Task: among 12 crystals that contain indium, find one with a Young's modulus of 62 GPa to within 7 GPa. Candidates are calculated one after another with MACE-MPA-0 in MACE.

Below is the volume per atom per candidate, as found in earlier calculations.

```
candidate	volume per atom (Å³)
Ga2In2SiO8 (C2/m)	12.460
Sc3InC (Pm-3m)	18.725
ScIn3O6 (Cm)	13.373
ZnIn4CdO8 (F-43m)	13.859
AlInSe3 (C2/m)	25.238
NaIn2 (I4/mmm)	26.947
GaIn4Sb4As (Cm)	33.417
CrInO3 (R3c)	11.517
InCuSnBi (P3m1)	26.381
ScAl6Ga4InN12 (P1)	11.675
AlIn2TlSb4 (P-4m2)	34.898
In5As4P (Imm2)	29.015
```

Earlier work on crystals that contain indium suggests a rule of thumb: where the volume per atom is larger, the Young's modulus is mostly lower. We follow it here.

1. We started with ScIn3O6. Its Young's modulus comes out at 103 GPa.
2. Too high, so we chose Sc3InC, with a larger volume per atom of 18.725 Å³. It gives 194 GPa.
3. Not what the rule of thumb predicted: Sc3InC is further off. Volume per atom isn't everything here. On to the next. Since the value exceeds the target, the next candidate is GaIn4Sb4As, whose volume per atom is larger at 33.417 Å³. Its result is 50 GPa.
4. That falls short. Trying a smaller volume per atom with In5As4P (29.015 Å³) gives 59 GPa.

That matches 62 GPa within the tolerance, so this is our crystal.